### Setting the biaxial strain in the (001) plane to reach a wanted volume per atom for SrTiO3 (cubic perovskite)

In this exercise we ask at which biaxial strain in the (001) plane the volume per atom of SrTiO3 (cubic perovskite) reaches 12.615 Å³, within 0.030 Å³. We answer it with PET-OMat-S calculations in UPET 0.3.1. Keep in mind that results can be obtained for 0, +1, +2 and +3 % only, so those are the settings we can check.

Our first try is at 0 %, and it comes out at 12.259 Å³. With the result too low, we use a piece of physics: stretching a crystal usually gives it more volume. That puts the next setting at +2 %, and the calculation gives 12.602 Å³. The result falls within the tolerance, so the search is finished after two runs.